Identifying a crystal with the target density of states near the Fermi level among crystals that contain tin

Which of 11 crystals that contain tin has a density of states near the Fermi level of 0.496 states/eV per atom within 0.020 states/eV per atom? The density of states near the Fermi level is calculated with WC in GPAW, one candidate at a time. The calculations use structures previously relaxed with PBE.

The table gives the known mean atomic mass of each candidate.

| candidate | structure | mean atomic mass (u) |
|---|---|---|
| In2Ag3Sn2 | C2/m | 112.95 |
| ZnSnAsP | R3m | 72.50 |
| Cu3Sn | P6_3/mmc | 77.34 |
| Ni3Au2Sn2 | Cm | 115.35 |
| Si2Sn | Imma | 58.29 |
| IrSn4 | Ccce | 133.41 |
| GaSn | CsCl type | 94.22 |
| Ge5Sn | R32 | 80.31 |
| V2GeSn | P3m1 | 73.31 |
| Cu2SnP2Cl2 | Fmm2 | 54.09 |
| Si3SnPbC3 | P3m1 | 55.77 |

The choice uses the trend found earlier for crystals that contain tin: a higher mean atomic mass mostly comes with a higher density of states near the Fermi level.

First, Ni3Au2Sn2 is calculated, giving 0.657 states/eV per atom. Too high. The next candidate has a lower mean atomic mass: GaSn, at 94.22 u, gives 0.479 states/eV per atom. This result is within tolerance of the target, so this is the crystal sought.